Finding a target ionisation energy among films that contain aluminium

The runs below search 15 films that contain aluminium for one whose ionisation energy is 4.739 eV, allowing 0.100 eV either way. Each run covers one candidate and uses RPBE in SIESTA. The calculations use structures that had first been relaxed with PBEsol.

Listed below is the band gap for each candidate, known from calculations carried out earlier.

```
candidate,crystal structure,film,band gap (eV)
Al3As2P(100),I-4m2,4.0 Å,2.01
AlGaO3(11-20),R3c,4.9 Å,2.13
AlIn2AsP2(11-20),P3m1,8.2 Å,1.35
AlIn3P4(11-20),P3m1,10.2 Å,1.62
AlGa2SbAs2(100),Imm2,8.3 Å,0.82
Al2GaN3(100),Cmc2_1,14.1 Å,2.95
Sc2AlN3(010),C2/c,13.9 Å,0.48
AlInSbP(11-20),R3m,8.4 Å,0.96
Y2AlInN4(11-20),P3m1,5.4 Å,1.04
AlInO3(010),Cc,6.1 Å,2.17
AlN(110),zinc blende,9.3 Å,2.77
Al2O3(10-11),R-3c,3.9 Å,3.47
AlGa3In2As6(10-10),P31m,12.3 Å,1.27
Li2AlAuAs2(11-20),R3m,4.3 Å,1.87
LiAlO2(001),P4_12_12,4.7 Å,3.63
```

For films that contain aluminium, the band gap and the ionisation energy have mostly risen together in earlier results. Those with a larger band gap tend to have a higher ionisation energy, and this guides the choice. First, Y2AlInN4(11-20) is calculated. Its ionisation energy is 3.422 eV. Too low, so the next choice is AlInO3(010), whose band gap is larger (2.17 eV). The result is 6.284 eV. Drawing a straight line through the last two points gives a band gap of roughly 1.56 eV for the target, and the nearest remaining candidate, AlIn3P4(11-20) (1.62 eV), yields 5.162 eV. By a linear estimate from the last two results, the target corresponds to a band gap near 1.41 eV. The closest remaining candidate is AlIn2AsP2(11-20) (1.35 eV), which yields 5.105 eV. That is above the target. The next candidate therefore has a smaller band gap: AlGa3In2As6(10-10), at 1.27 eV, which gives 4.763 eV. This crystal fits the search, and no further candidates are needed.